Screening crystals that contain cobalt by heat capacity at 300 K

Here we search 14 crystals that contain cobalt for a heat capacity at 300 K of 17.72 J/(K·mol of atoms), to within 0.20 J/(K·mol of atoms). Each candidate is calculated in turn with PET-OMAD-S, using UPET. Earlier calculations already give the volume per atom of each candidate:

```
candidate	structure	volume per atom (Å³)
AlCo	CsCl type	11.24
SrCo2Si2	I4/mmm	15.87
TaCo2Ir	P4/mmm	12.68
Co3NiSi4	R3	10.65
CoPtO2	R-3m	10.07
Al4Co3Os	Im-3m	11.90
CoW2B2	Immm	10.09
TiCoSb	half-Heusler	16.41
NbCo2Rh	P4/mmm	12.51
CaCo2Ge2	I4/mmm	15.60
CoBi	NiAs type	17.98
Al2CoRu	P4/mmm	12.27
CoB	Pnma	7.51
ScHfCo4Si4	Cmmm	13.09
```

Earlier results for crystals that contain cobalt show that those with a larger volume per atom mostly have a higher heat capacity at 300 K, which helps guide the choice.

For the first candidate, CoW2B2, the calculated heat capacity at 300 K is 19.74 J/(K·mol of atoms). The result is above the target. Moving to a smaller volume per atom, we try CoB (7.51 Å³), which gives 17.83 J/(K·mol of atoms). This crystal fits the target, and the search ends here.